# Strain along [0001] under uniaxial stress and the minimum direct gap of Si3N4 (P6_3/m)

For Si3N4 (P6_3/m), the aim is a minimum direct gap of 4.476 eV within 0.010 eV, reached by varying the strain along [0001] under uniaxial stress. The runs use PBE in VASP. Calculations are available only at the settings -0.5, 0, +0.5 and +1 %.

A first calculation at +1 % yields 4.302 eV. The value from the first run, made at the end of the available range, is too low. The search accordingly moves to the settings that remain on one side, beginning with +0.5 %, which gives 4.374 eV. A straight line through the last two runs reaches the target at about −0.21 %. The nearest available setting is 0 %, which gives 4.446 eV. The last step did not go far enough, so −0.5 % follows, with a result of 4.518 eV. Between the neighbouring settings −0.5 % and 0 % the result passes the target of 4.476 eV, yet neither value is within the tolerance. The best available approximation is 0 %, which gives 4.446 eV. Linear interpolation places the target at roughly −0.21 %.